For WMoSe2S2 (P-6m2), the biaxial strain in the (0001) plane is varied until the band gap is within 0.020 eV of 0.957 eV. All runs use HSE06@PBE in GPAW. All structures had been relaxed beforehand using PBE+D3(BJ). The data set contains runs at -1, -0.5, 0, +0.5 and +1 % and at no other settings.

The search starts at +0.5 %, which gives 1.055 eV.

Since the result exceeds the target and one run cannot show the trend, +1 % is tried next. Result: 0.954 eV. The result matches 0.957 eV within the tolerance. The search ends after two runs.